A crystal with the wanted band gap, picked from crystals of space group Cm

Looking for a band gap of 1.1 eV within 0.2 eV among 14 crystals of space group Cm, calculating one candidate at a time with LDA in GPAW 26.7.0. For a start, here is the mean nearest-neighbour distance of each candidate from earlier calculations.

| candidate | mean nearest-neighbour distance (Å) |
|---|---|
| ZrHf2Se2S4 | 2.5354 |
| Li4SiGeO6 | 1.7511 |
| Hg4Se3S | 2.5777 |
| B4As3P | 1.9970 |
| TaWMoAsP2 | 2.4650 |
| Be6TeSe5 | 2.2149 |
| SiGe3C | 2.0552 |
| TaReWAsP2 | 2.4496 |
| Ba2Sr2CaO5 | 2.4596 |
| TaVF | 2.1135 |
| WMoSe3S | 2.4429 |
| Sc2TiSiO7 | 1.7667 |
| Mg6Sb3As | 2.7467 |
| MgZnO2 | 1.9393 |

Among crystals of space group Cm, a larger mean nearest-neighbour distance mostly goes with a smaller band gap in earlier results. We use that to guide the choice. Starting with WMoSe3S: 0.7 eV. Below target. Next is TaVF, with a smaller mean nearest-neighbour distance (2.1135 Å). Result: 0.0 eV. Not what the rule of thumb predicted: TaVF is further off. Mean nearest-neighbour distance isn't everything here. On to the next. Since the result is too low, MgZnO2 is chosen next for its smaller mean nearest-neighbour distance of 1.9393 Å. The result is 2.0 eV. Going by a linear estimate, the target sits at a mean nearest-neighbour distance of about 2.0177 Å. We ran B4As3P (1.9970 Å), the closest left, and got 1.0 eV. That matches 1.1 eV within the tolerance, so this is our crystal.